Target: a density of 7.671 g/cm³ ± 0.010 g/cm³ for HfNbCo4Si4 (Cmmm). Setting varied: biaxial strain in the (010) plane. Method: PBE, run in VASP. The accessible settings are limited to 0, +0.8, +1.6 and +2.4 %.

Starting at 0 %, the result is 7.858 g/cm³. The result so far is too high. As stretching a crystal usually lowers its density, the search moves to +0.8 %, which yields 7.781 g/cm³. By a straight line through the last two points, the target lies at about +1.94 %. +1.6 % is nearest and gives 7.707 g/cm³. The last step went the right way but not far enough. The next run, at +2.4 %, gives 7.637 g/cm³. The target 7.671 g/cm³ lies between the results of the neighbouring settings +1.6 % and +2.4 %, yet both miss the tolerance. Closest: +2.4 %, giving 7.637 g/cm³. Linear interpolation puts the target at about +2.01 %.

All runs described above, in the order they were made:

```
strain (%)  density (g/cm³)
0                     7.858
0.8                   7.781
1.6                   7.707
2.4                   7.637
```